# Searching films that contain antimony for a given minimum direct gap

Out of 12 films that contain antimony, we want the one with a minimum direct gap of 0.67 eV, within 0.04 eV. Candidates are calculated in turn with PBE, using the unnamed plane-wave code. Earlier calculations provide the mean nearest-neighbour distance for every candidate, listed in the following table.

| candidate | crystal structure | film | mean nearest-neighbour distance (Å) |
|---|---|---|---|
| GaInSbP(11-20) | R3m | 8.6 Å | 2.5322 |
| Ca2Zn3SnSb4(10-11) | – | 14 Å, Sn at the surface | 2.8383 |
| Sb2As2Te3S3(010) | C2/m | 8.0 Å | 2.4784 |
| Ga5In10Sb4As11(11-20) | – | 11 Å, Sb at the surface | 2.5829 |
| GaSb(110) | – | 9 Å, Sb at the surface | 2.6542 |
| BaSb2O6(11-20) | P-31m | 8.1 Å | 2.0376 |
| AlGa2SbP2(010) | – | 12 Å, Sb at the surface | 2.3959 |
| ZnCdSb4(110) | F222 | 4.6 Å | 2.7754 |
| Ga2InSbAs2(11-20) | P3m1 | 6.4 Å | 2.5406 |
| InSb(110) | zinc blende | 7.0 Å | 2.8673 |
| Al2Ga3SbAs4(010) | Imm2 | 8.3 Å | 2.4875 |
| AlBSb2(11-20) | R3m | 4.0 Å | 2.3203 |

For films that contain antimony, earlier results point to a pattern: when the mean nearest-neighbour distance is larger, the minimum direct gap is mostly smaller. We choose candidates with that in mind. For Sb2As2Te3S3(010), the first candidate, the minimum direct gap is 1.43 eV. Too high, which points to a larger mean nearest-neighbour distance. Ca2Zn3SnSb4(10-11), at 2.8383 Å, gives 0.42 eV. From the last two results, a straight line gives a mean nearest-neighbour distance of about 2.7492 Å. Closest among the rest is ZnCdSb4(110) at 2.7754 Å, which gives 0.25 eV. ZnCdSb4(110) went the wrong way despite its mean nearest-neighbour distance. So mean nearest-neighbour distance alone does not decide it, and the search goes on. Since that is too low, we choose Ga5In10Sb4As11(11-20), with a smaller mean nearest-neighbour distance of 2.5829 Å, and obtain 0.60 eV. A straight line through the last two results puts the target at a mean nearest-neighbour distance of about 2.5444 Å. The nearest remaining candidate is Ga2InSbAs2(11-20), at 2.5406 Å, and it gives 0.67 eV. This is the crystal we were after, found after five runs.